Which of the crystals of space group Imm2 reaches the wanted bulk modulus

This section follows a search through 14 crystals of space group Imm2 for a bulk modulus of 182.9 GPa, with a tolerance of 6.0 GPa, where each candidate was calculated in turn with PBE in VASP 6.6.1. For each candidate, the formation energy is already known from previous calculations and is shown below.

| candidate | formation energy (eV/atom) |
|---|---|
| GaIn2Sb3 | -0.128 |
| LaYAl2O6 | -3.302 |
| Hg3Te2Se | -0.172 |
| TaNbTeC | 0.003 |
| Al2GaAsN2 | -0.664 |
| ZnHg2Te3 | -0.254 |
| Ta2AsP | -0.731 |
| Al2GaAsP2 | -0.517 |
| Nb2AsP | -0.855 |
| Si2N2O | -1.610 |
| Zn4HgTe5 | -0.396 |
| Al2In3Sb3As2 | -0.178 |
| Cd4HgTe5 | -0.397 |
| Zn3Te2Se | -0.533 |

Earlier results for crystals of space group Imm2 show that those with a higher formation energy mostly have a lower bulk modulus, and this guided the choice of candidates. For GaIn2Sb3, the first candidate, the calculated bulk modulus is 39.1 GPa. Since the result lies below the target, the next candidate has a lower formation energy. It is Si2N2O, at -1.610 eV/atom, and it gives 123.4 GPa. To raise the value, the search moves to a lower formation energy and takes LaYAl2O6 (-3.302 eV/atom), which gives 183.0 GPa. This is the crystal the search was looking for, so no further candidates were examined.